**Finding the biaxial strain in the (010) plane that gives Hf2Ti2VSi3 (Pm) a target mean nearest-neighbour distance**

At which biaxial strain in the (010) plane does the mean nearest-neighbour distance of Hf2Ti2VSi3 (Pm) reach 2.5508 Å, within 0.0004 Å? This is answered here by calculations with PBE in the unnamed plane-wave code. For reference, the available settings are -1.5, -0.75, 0, +0.75 and +1.5 %, and no others.

At −1.5 %, the first calculation yields 2.5450 Å. A value that is too low calls for a change of setting, and stretching a crystal usually moves its atoms apart. The next choice is 0 %, with a result of 2.5484 Å. The last two points define a straight line that meets the target at about +1.06 %. At +0.75 %, the closest available setting, the value is 2.5507 Å. The result meets the target within the tolerance, which ends the search after three runs.